**Tuning the volume per atom of Se (C2/m) through the pressure**

Which pressure brings the volume per atom of Se (C2/m) to 28.8 Å³, give or take 0.3 Å³? The answer comes from rVV10 calculations in the unnamed plane-wave code. At present, the runs are limited to 0, 1, 2, 3 and 4 GPa.

The search opens with a run at 4 GPa, which gives 23.3 Å³.
So far the result is too low, and pressure lowers the volume per atom. This points to 3 GPa as the next setting. It gives 25.2 Å³.
The last two runs, joined by a straight line, point to about 1.1 GPa. The nearest setting available is 1 GPa, and it gives 27.3 Å³.
Following a straight line through the last two points, the target should be reached near −0.4 GPa. At 0 GPa, the closest available setting, the result is 28.8 Å³.
That result is close enough to 28.8 Å³, and the search stops after four runs.